Goal: find the share of Ga replaced by Al at which the lattice parameter c of GaInN2 (P3m1) reaches 5.469 Å, within 0.003 Å. Calculations with r2SCAN in the unnamed code answer this. The settings open to us are limited to 0, 33.3, 66.7 and 100 %.

The first run, at 0 %, gives 5.505 Å. The first run used an extreme setting and gave a value that is too high, so only settings on one side remain. Next is 33.3 %, which gives 5.487 Å.

The last two runs give a linear estimate of about 67 %. Nearest available: 66.7 %, with 5.470 Å. The search ends with this run, as the result lies within the tolerance.

Full run list, in order:

```
share replaced (%)  c (Å)
0                   5.505
33.3                5.487
66.7                5.470
```